The pressure at which KH (rock salt) reaches a target band gap

The question here is which pressure sets the band gap of KH (rock salt) to 3.176 eV, within 0.008 eV, and we answer it with PBEsol calculations in Quantum ESPRESSO. The available settings are 0, 1.5, 3 and 6 GPa, and no others.

At 0 GPa, the first run yields 3.249 eV.

A first result above the target at the outermost setting leaves only one direction open. The search therefore turns to 1.5 GPa and finds 3.221 eV.

Drawing a straight line through the last two results, we expect the target at about 3.9 GPa. The nearest setting, 3 GPa, yields 3.180 eV.

The value falls within the tolerance, and the search concludes here.